This section determines the biaxial strain in the (0001) plane for which the maximum atomic spin moment of MnB2 (P6/mmm) is 2.502 μB within 0.009 μB. All runs use LDA in CP2K. All structures used here had previously been relaxed with PBEsol. Runs are available at -3, -1.5, 0, +1.5 and +3 % and at no intermediate or further settings.

A first run at 0 % results in 2.419 μB. The first value is under the target. To find which way to go, -3 % is tried next, which gives 2.316 μB. A linear estimate based on the last two runs gives +2.4 %. This is rounded to the nearest available setting, +3 %, which gives 2.499 μB. Since this is close enough to 2.502 μB, the search is complete.

The table below lists all runs described above in the order in which they were carried out.

| strain (%) | max. spin moment of an atom (μB) |
|---|---|
| 0 | 2.419 |
| -3 | 2.316 |
| 3 | 2.499 |